Calculations with Tersoff in LAMMPS are used to find the strain along [010] under uniaxial stress at which SiGe7 (Amm2) attains a mean nearest-neighbour distance of 2.434 Å, to within 0.001 Å. Calculations are available only at the settings -1, 0, +1 and +2 %.

Starting at 0 %, the calculation returns 2.425 Å. It is known that stretching a crystal usually moves its atoms apart. As the result so far is too low, the search moves to +2 %, where the value is 2.434 Å. With the result inside the tolerance, the search is complete after two runs.